In this exercise, the biaxial strain in the (10-10) plane is varied until the density of SiGe13 (R3m) lies within 0.02 g/cm³ of 4.99 g/cm³. The density is calculated with r2SCAN in the unnamed plane-wave code. You may choose from -3, -1.5, 0, +1.5 and +3 %, and no other settings are possible.

Starting at 0 %, the result is 5.10 g/cm³. So far the result is too high, and it is known that stretching a crystal usually lowers its density. The search therefore continues with +3 % and obtains 4.87 g/cm³. Drawing a straight line through the last two results gives an estimate of about +1.4 %. We run at +1.5 %, the nearest available setting, and get 4.98 g/cm³. This result lies within the tolerance, and the search ends here.